The question was at which strain along [100] under uniaxial stress the transverse strain of Sc2TaNbO8 (P2) reaches 0.59 %, to within 0.10 %. I've tried to answer it with LDA calculations in SIESTA. The calculations can only be run at -2.4, -1.2, +1.2 and +2.4 %.

The first run, at -2.4 %, gave 1.08 %.

Because a crystal that is stretched in one direction usually shrinks across it, a value that is too high tells you which side of the range to search. I therefore went to +1.2 % and got -0.59 %.

A linear estimate from the last two points puts the target at roughly -1.3 %, so the next run was at -1.2 %, the closest available setting, giving 0.53 %.

That falls within the tolerance, so no further runs were needed.